### Finding the strain along [0001] under uniaxial stress at which AlGaPN (P3m1) reaches a target volume per atom

At which strain along [0001] under uniaxial stress does the volume per atom of AlGaPN (P3m1) come to 15.00 Å³, within 0.02 Å³? This was determined from LDA calculations in CP2K. Only the settings 0, +1, +2 and +3 % are accessible in the present set of runs.

We started at 0 %, which gives 14.78 Å³. At this stage the result was too low. It is known that stretching a crystal usually gives it more volume, so +2 % was chosen next, giving 14.95 Å³. From a straight line through the two most recent points, the target lies at roughly +2.6 %. At +3 %, the closest setting available, we obtain 15.04 Å³. The search ended without a match. Although the target of 15.00 Å³ falls between the results for +2 % and +3 %, which are adjacent settings, both lie outside the tolerance. Of the two, +3 % comes closest (15.04 Å³). A straight line between them reaches the target at roughly +2.6 %.